Task: find the biaxial strain in the (0001) plane at which the mean nearest-neighbour distance of ZrTi4V2N7 (R3m) reaches 2.1348 Å, within 0.0020 Å. Calculations with PBE in the unnamed plane-wave code answer this. The available settings are limited to -1, 0, +1 and +2 %. No other values can be run.

The search begins at -1 %, with a result of 2.1037 Å. The current value is too low, and stretching a crystal usually moves its atoms apart. The search therefore moves to 0 %. The result there is 2.1135 Å. A straight line through the last two runs reaches the target near +2.2 %. The nearest available setting, +2 %, gives 2.1347 Å. The target is met within the tolerance, which ends the search.